Tuning the density of Mg2Pb (antifluorite) through the pressure

Which pressure gives Mg2Pb (antifluorite) a density of 5.598 g/cm³? We accept any result within 0.040 g/cm³. To find out, we run PBEsol calculations in GPAW 26.7.0. Only the following settings can be chosen for a run: 0, 2, 4 and 8 GPa.

The first run is at 0 GPa. It gives 5.361 g/cm³. The current value is too low. Here the physics helps, since pressure raises the density. The next setting is therefore 4 GPa. It gives 5.828 g/cm³. Draw a straight line through the last two runs. It reaches the target at about 2.0 GPa. The nearest available setting is 2 GPa, which gives 5.611 g/cm³. This is within the tolerance. So the search stops here.